### The hunt through crystals of space group Cmmm that contain bismuth for a given mean nearest-neighbour distance

The goal is a crystal with a mean nearest-neighbour distance of 2.7768 Å, within 0.0600 Å, from a pool of 15 crystals of space group Cmmm that contain bismuth. Calculations with MACE-MPA-0, run in MACE, check the candidates one by one. The mean atomic masses of all candidates are known from the start:

| candidate | mean atomic mass (u) |
|---|---|
| Sr4BiSb | 113.54 |
| LaBi2 | 185.62 |
| MgBi2O6 | 59.81 |
| TaBiSe4 | 117.64 |
| Bi4TeSeO4 | 110.65 |
| La3TiBi2O9 | 68.44 |
| TaBi2SbO8 | 70.72 |
| NaLiBi2O6 | 54.39 |
| Ti8BiO7 | 43.99 |
| BiAsO4 | 57.98 |
| Ga2CdBi2 | 133.96 |
| Ba4BiSb | 146.68 |
| FeNiBi2 | 133.12 |
| Bi4TeSO4 | 105.96 |
| BiSbSeO2 | 88.34 |

Earlier results for crystals of space group Cmmm that contain bismuth show that those with a higher mean atomic mass mostly have a larger mean nearest-neighbour distance. This guides the choice of the next candidate.

1. The search starts with MgBi2O6, whose mean nearest-neighbour distance turns out to be 2.1186 Å.
2. Since the result is too low, the search turns to Bi4TeSeO4, whose mean atomic mass is higher at 110.65 u. Its result is 2.5539 Å.
3. If the last two results are joined by a straight line, the target falls at a mean atomic mass of roughly 136.68 u. Of the remaining crystals, Ga2CdBi2 (133.96 u) is nearest, and it yields 2.9532 Å.
4. The last two results, taken along a straight line, suggest a mean atomic mass of about 123.66 u. Among the remaining candidates, TaBiSe4 with 117.64 u lies closest. Its result is 2.6150 Å.
5. A straight line through the last two results puts the target at a mean atomic mass of about 125.45 u. Of the crystals left, FeNiBi2 comes nearest, at 133.12 u, and gives 2.7535 Å.

This crystal meets the target, and the search stops here.